A value of the biaxial strain in the (001) plane is looked for at which the in-plane stress of In3Cu2Ag5 (Pm) lies within 0.200 GPa of -1.291 GPa. The calculations are done in MACE with MACE-MPA-0. The choice of settings is limited, since a run can be set up only at -3, -1.5, +1.5 and +3 %.

A value of 1.002 GPa is found in the first run, which is made at +1.5 %. So far the result is too high. It is known that more stretching needs more tensile stress. Accordingly, -3 % is tried next, and -1.752 GPa is obtained.

Since the target falls between the values found at -3 % and +1.5 %, a setting between them is chosen next: -1.5 %. This gives -0.997 GPa. The search ends here without success. Between -3 % and -1.5 % there is no further setting, and the target of -1.291 GPa is passed somewhere between their results, yet both lie outside the tolerance. -1.5 % gives the nearest value, -0.997 GPa. Interpolating linearly, about -2.1 % would be needed.